We used the unnamed code with PBEsol to work out which pressure gave SiC (P6_3mc) a volume per atom of 9.67 Å³, allowing 0.02 Å³ either way. Only the settings -2, -1, 0, 3, 4.2, 7, 9, 15, 18, 30, 45, 50, 60, 75 and 100 GPa are admissible for the calculations.

To begin with we ran at 0 GPa, and the result was 10.33 Å³.

At this point the value was too high. We knew that pressure lowers the volume per atom, so we moved to 18 GPa, which gave 9.63 Å³.

We had the target bracketed by 0 GPa and 18 GPa, so we picked 7 GPa from the range between them and got 10.03 Å³.

The target lay between the results at 7 GPa and 18 GPa, so the next run was at 15 GPa, between the two. It gave 9.73 Å³.

We ran out of settings without a match. The neighbouring settings 15 GPa and 18 GPa bracketed 9.67 Å³, yet both results missed the tolerance. Of the two, 18 GPa came closest, at 9.63 Å³. Drawing a straight line between them put the target at roughly 16.8 GPa.

The runs we described are gathered here in the order in which we carried them out.

```
pressure (GPa),volume per atom (Å³)
0,10.33
18,9.63
7,10.03
15,9.73
```